Dependence of the volume per atom of La2Ga5In5Co (I-4m2) on biaxial strain in the (100) plane

The biaxial strain in the (100) plane is sought at which La2Ga5In5Co (I-4m2) has a volume per atom of 23.099 Å³, with a tolerance of 0.030 Å³. Calculations with r2SCAN in the unnamed code decide the question. Runs can be performed at -1, -0.5, 0, +0.5 and +1 %, and at no other setting.

Run 1: at -1 %, result 22.696 Å³. Present result: too low. Relevant relation: stretching a crystal usually gives it more volume. Next setting: 0 %. Result at 0 %: 22.964 Å³. From the last two runs a linear estimate gives about +0.50 %, so the next run is at +0.5 %, the nearest setting to it. It returns 23.083 Å³. With this result the target of 23.099 Å³ is reached within the tolerance, and the search stops.

The following table lists each run described above, in the order performed.

```
strain (%)  volume per atom (Å³)
-1                        22.696
0                         22.964
0.5                       23.083
```